This memo reports a search for the pressure at which SiGe2C (P3m1) has a density of 4.63 g/cm³, to within 0.04 g/cm³. All runs use PET-OMat-S in UPET. Runs are available only at 0, 4, 8, 12 and 16 GPa.

A first calculation at 0 GPa returns 4.20 g/cm³. The value so far is too low. Since pressure raises the density, the next run moves to 4 GPa, which gives 4.41 g/cm³. The next setting comes from a straight line through the last two runs, which hits the target at roughly 8.2 GPa. Nearest available is 8 GPa, with 4.60 g/cm³. That is within tolerance of the target, so the search stops here.

Each run discussed so far appears in the following table, listed in the order it was made.

```
pressure (GPa)  density (g/cm³)
0                          4.20
4                          4.41
8                          4.60
```